We seek the share of S replaced by Se at which Sc4S3O3 (R32) has a lattice parameter a of 5.864 Å, to within 0.006 Å. The lattice parameter a is calculated with PBE using SIESTA. Consider only 0, 33.3, 66.7 and 100 %, since runs at any other setting are not possible here.

Start with 33.3 %. The result is 5.929 Å. The first value lies above the target. A second run at 66.7 % is needed to find the direction, and it yields 5.962 Å. Since the step increased the distance to the target, the next setting is 0 %, on the opposite side. It yields 5.862 Å. This lies within the tolerance, and the search ends.